The task is to pick out, from 9 crystals that contain tungsten, one that has a mean nearest-neighbour distance of 2.77 Å within 0.02 Å. We calculate the mean nearest-neighbour distance for a single candidate at a time with PBE, run in GPAW.

The table below gives the mean atomic mass of each candidate, a value we already know before the search begins.

| candidate | structure | mean atomic mass (u) |
|---|---|---|
| MnZnAl9W | P-6m2 | 45.6 |
| TiWN2 | P4/mmm | 64.9 |
| AgW | CsCl type | 145.9 |
| WMo | R-3m | 139.9 |
| WMoO4 | Cmmm | 57.3 |
| AlFe2W | Heusler | 80.6 |
| VCrW2N4 | Pmm2 | 65.8 |
| Ta7WSi2C6 | Cm | 98.7 |
| TiVWGe6 | P2 | 79.8 |

Earlier work on crystals that contain tungsten shows a trend that helps here, since a higher mean atomic mass tends to come with a larger mean nearest-neighbour distance. Following this trend, we can pick the next candidate more sensibly. The first candidate is TiVWGe6, and the calculation gives a mean nearest-neighbour distance of 2.63 Å. Since the result is too low, the next candidate should have a higher mean atomic mass. AlFe2W, at 80.6 u, gives 2.54 Å. The result for AlFe2W has moved away from the target, against our rule of thumb, which shows that the mean atomic mass is not all that matters. We continue the search from here. To bring the value up toward the target, we pick a crystal with a higher mean atomic mass, namely Ta7WSi2C6 with 98.7 u. It yields 2.15 Å. The rule of thumb did not work for Ta7WSi2C6, whose result lies further from the target. The mean atomic mass is evidently not the whole story, and we keep searching. Since the result is too low, the next candidate should have a higher mean atomic mass. AgW, at 145.9 u, gives 2.78 Å. With this result we have found the crystal we were after, and no further calculations are needed. In total, the search for 2.77 Å took four runs.